**Finding a crystal with a set maximum gap near the Fermi level among point defects in crystals that contain phosphorus**

The question is which of 12 point defects in crystals that contain phosphorus reaches a maximum gap near the Fermi level of 0.878 eV, within 0.050 eV. We answer it by calculating one candidate after the other with PBE in the unnamed code.

The distance to the site's neighbours of each candidate is known from earlier calculations and is listed below.

| candidate | crystal structure | defect | mean distance to neighbours (Å) |
|---|---|---|---|
| MgGeP2 | Pna2_1 | Ga-doped, cell of 32 atoms | 2.38 |
| InP | wurtzite | Ge-doped, cell of 36 atoms | 2.45 |
| Al2In2As3P | Fmm2 | 25% Hg | 2.64 |
| Ga2InP3 | Cm | As-doped, −3.6% biaxial strain in the (11-20) plane, cell of 24 atoms | 2.49 |
| Ca4P2O | I4/mmm | N-doped, cell of 35 atoms | 2.27 |
| SiP | – | As-doped, sheet, cell of 36 atoms | 2.39 |
| In2PO5 | P-1 | F-doped, cell of 32 atoms | 1.64 |
| Al4SbAsP2 | Pm | Sn-doped, cell of 32 atoms | 2.62 |
| Ga2In2AsP3 | Cmm2 | Sb-doped, cell of 32 atoms | 2.69 |
| Al6As3P2N | P31m | Sn-doped, cell of 36 atoms | 2.35 |
| KCrP2S7 | C2 | 7.14% As | 2.29 |
| Al3AsP2 | P3m1 | Se-doped, cell of 48 atoms | 2.55 |

To choose the next candidate, we use a trend seen in earlier results for point defects in crystals that contain phosphorus: where the distance to the site's neighbours is larger, the maximum gap near the Fermi level is mostly smaller. First we calculate As-doped SiP and find 1.847 eV. This is too high, so we turn to a crystal with a larger distance to the site's neighbours: Sb-doped Ga2In2AsP3, whose distance to the site's neighbours is 2.69 Å. It gives 0.294 eV. By a straight-line estimate, we want a distance to the site's neighbours of about 2.58 Å. The remaining candidate closest to this is Se-doped Al3AsP2, at 2.55 Å, and it gives 1.201 eV. A linear estimate from the last two results points to a distance to the site's neighbours of about 2.60 Å. Of those left, Sn-doped Al4SbAsP2 is nearest at 2.62 Å. It gives 0.349 eV. After four runs, the search ends without a match. Taken together, the results so far and the rule that guided the search place the wanted crystal at a distance to the site's neighbours between 2.55 Å and 2.62 Å, yet none of the untried candidates falls in that range. The closest result was that of Se-doped Al3AsP2, at 1.201 eV.